Protocol: selecting one of the films with (11-20) faces by its band gap

Using GPAW with r2SCAN, I determine which of 13 films with (11-20) faces has a band gap of 0.593 eV, to within 0.090 eV, by calculating one candidate after another. The table below lists the mean nearest-neighbour distance of each candidate, taken from earlier calculations.

```
candidate	crystal structure	film	mean nearest-neighbour distance (Å)
Al2SbP(11-20)	R3m	4.1 Å	2.3766
InAgSe2(11-20)	P3m1	4.3 Å	2.5250
HfSiC2(11-20)	P3m1	5.0 Å	1.9105
SnPb2Te2Se(11-20)	P-3m1	4.4 Å	2.8828
YTlS2(11-20)	R-3m	7.9 Å	2.7374
TaNbC(11-20)	P3m1	7.8 Å	2.1160
Al2InAs3(11-20)	P3m1	8.2 Å	2.4654
MgCdSeS(11-20)	P3m1	6.3 Å	2.4558
AlB2(11-20)	P6/mmm	9.0 Å	1.9120
In2AsP(11-20)	R3m	8.4 Å	2.5542
B3AsP2(11-20)	P3m1	6.5 Å	1.9347
Ge5C(11-20)	P3m1	3.8 Å	2.1513
CdHgTeS(11-20)	P3m1	6.6 Å	2.5617
```

In earlier results for films with (11-20) faces, the ones with a larger mean nearest-neighbour distance have mostly shown a larger band gap. This guides which candidate I try next.

I start with MgCdSeS(11-20). Its band gap comes out as 2.879 eV. With the result above the target, I go to a smaller mean nearest-neighbour distance and calculate HfSiC2(11-20) (1.9105 Å). It gives 0.648 eV. The calculation for HfSiC2(11-20) gives 0.648 eV, which meets the target of 0.593 eV. The search is finished after two runs.